Selecting crystals that contain germanium by their minimum direct gap

We sought the crystal among 12 crystals that contain germanium whose minimum direct gap is 1.8 eV, within 0.1 eV. The minimum direct gap was calculated for one candidate at a time with LAK in VASP. The calculations used structures that had previously been relaxed with PBE. The following table lists the mean atomic mass, which is known for every candidate.

| candidate | mean atomic mass (u) |
|---|---|
| Si5GeC6 (P3m1) | 24 |
| HfSi2GeO8 (I-4m2) | 36 |
| GeO2 (P4_12_12) | 35 |
| Si3Ge3N8 (P-6) | 30 |
| HfSi3GeSnN8 (Pm) | 40 |
| ZrTi2GeO8 (Imm2) | 32 |
| Si2GePbN4O2 (P1) | 42 |
| GeSnO4 (I4_1/a) | 43 |
| Si2GeN4 (P2_1/m) | 26 |
| Si4GeC5 (I-4m2) | 25 |
| TiGeO4 (Pnc2) | 31 |
| Si2GeO6 (C2) | 25 |

The search is guided by a trend seen in earlier results for crystals that contain germanium. In these, a higher mean atomic mass is mostly accompanied by a smaller minimum direct gap.

The first calculation, for GeO2, gave 3.9 eV. To lower the result, the next candidate needed a higher mean atomic mass. GeSnO4, with 43 u, gave 1.8 eV. It is therefore the crystal that was looked for. The search required two runs.